Here we search for the biaxial strain in the (10-10) plane that gives GaCuO2 (R-3m) a band gap of 2.457 eV, within 0.008 eV. Each run is a calculation with HSE06 in the unnamed plane-wave code. We can only run the calculations at the following settings: -0.5, 0, +0.5 and +1 %. Values in between are not available.

At 0 %, the first calculation gives 2.417 eV. The result is too low, but a single run does not show which way to move. A second run at -0.5 % gives 2.462 eV. This result is within the tolerance, and we are done after two runs. Interpolating between the runs, the value would be exactly 2.457 eV at about -0.444 %.